### The mean nearest-neighbour distance of crystals that contain germanium and the search for a target value

Here 9 crystals that contain germanium are screened for a mean nearest-neighbour distance of 2.770 Å, within 0.030 Å. The mean nearest-neighbour distance of each candidate is computed separately with LDA in GPAW.

Each candidate's mean atomic mass is already available. The values are given below.

```
candidate,structure,mean atomic mass (u)
Si4GeSn,C222_1,50.6
GeSb2Se4,I-4m2,90.3
SiGeSn2O8,C2/m,38.8
Pt2SiGe,Pmn2_1,122.7
ZnCu2Ge,Heusler,66.3
PdPt3Si3Ge,Pm,106.1
Li4SiGeO6,Cm,18.7
SiGe3,P6_3mc,61.5
YTaGe2O8,I-4,45.3
```

The choice of candidates rests on earlier results for crystals that contain germanium. In these, the mean nearest-neighbour distance is mostly larger where the mean atomic mass is higher. Beginning with SiGe3, the calculated mean nearest-neighbour distance is 2.393 Å. A result that is too low calls for a higher mean atomic mass. The candidate GeSb2Se4 has 90.3 u. It yields 2.764 Å. With this result, the target of 2.770 Å is met within the tolerance. The crystal sought has thus been found.